# The strain along [010] under uniaxial stress needed for a chosen density in ZrHfCN (Pm)

Target: a density of 9.983 g/cm³ for ZrHfCN (Pm), with a tolerance of 0.008 g/cm³. We vary the strain along [010] under uniaxial stress and calculate each case with PET-OMat-S in UPET. Any run has to use one of -1, 0, +1 and +2 %. Settings in between are not available.

The first run, at +1 %, gives 9.876 g/cm³. So far the result is too low. The physics helps here: stretching a crystal usually lowers its density. Following that, we run -1 % and obtain 9.983 g/cm³. That lands within the tolerance around the target 9.983 g/cm³, and we stop.